### Picking out one of the crystals of space group P-3m1 by its bulk modulus

The task here is to pick out, from 12 crystals of space group P-3m1, one with a bulk modulus of 30.84 GPa to within 4.00 GPa. The bulk modulus is calculated one crystal after another, using PBEsol in VASP. Earlier calculations give the mean nearest-neighbour distance of every candidate, listed below.

| candidate | mean nearest-neighbour distance (Å) |
|---|---|
| Ag2AuSn | 2.865 |
| Ca2MgSe3 | 2.843 |
| Nb4Si2CN | 2.297 |
| Si3Sn | 2.415 |
| Ca3Bi2 | 3.204 |
| Ca3SeS2 | 2.847 |
| Y2S3 | 2.700 |
| NiAgSn2 | 2.621 |
| Pb3TeSe2 | 3.083 |
| CaMg2SbAs | 2.813 |
| Li2HfN2 | 2.087 |
| Cs3P2Cl9 | 2.593 |

Among crystals of space group P-3m1, a larger mean nearest-neighbour distance has mostly gone with a lower bulk modulus in earlier results, so the search uses that as a guide.

1. First candidate: Pb3TeSe2. Its bulk modulus comes out at 50.49 GPa.
2. That's too high, so next is a crystal with a larger mean nearest-neighbour distance: Ca3Bi2, at 3.204 Å. It gives 32.69 GPa.

This crystal fits the target of 30.84 GPa. The search ends here.